For NbRu2Mo (P4/mmm), we want the biaxial strain in the (100) plane that gives a mean nearest-neighbour distance of 2.6891 Å within 0.0010 Å. Calculations with PBEsol in VASP settle this. Keep in mind that runs can be done only at -0.75, 0, +0.75 and +1.5 %.

Our first run is at 0 %. It yields 2.6979 Å.

So far the result is too high, and stretching a crystal usually moves its atoms apart. That points to -0.75 % as the next setting. It gives 2.6890 Å.

That is close enough to the target of 2.6891 Å, and the search stops.